Searching among crystals of two elements for a given effective electron mass

One at a time, candidates from 8 crystals of two elements are calculated with SCAN in VASP, until one shows an effective electron mass of 1.0 mₑ within 0.1 mₑ. The candidates and their band gap, as found in earlier calculations, are as follows.

| candidate | structure | band gap (eV) |
|---|---|---|
| HfO2 | Pca2_1 | 4.91 |
| In2O3 | Pbcn | 1.49 |
| SiO2 | P6_222 | 6.23 |
| PbS | P6_3/mmc | 1.61 |
| ZrO2 | I4_1/amd | 4.48 |
| Si5C7 | P1 | 1.18 |
| HfO2 | Pbcn | 5.28 |
| Si13C | R3 | 0.93 |

In earlier results for crystals of two elements, band gap and effective electron mass have mostly risen together, a larger band gap going with a larger effective electron mass. This helps decide which candidate to try. Starting with In2O3, the effective electron mass comes out at 0.2 mₑ. The result is below the target. The next candidate, ZrO2, has a larger band gap of 4.48 eV and gives 0.6 mₑ. Since the value is too low, the search turns to a larger band gap, choosing HfO2 (Pbcn) (5.28 eV). It gives 1.0 mₑ. That matches the target of 1.0 mₑ, and the search stops with this crystal.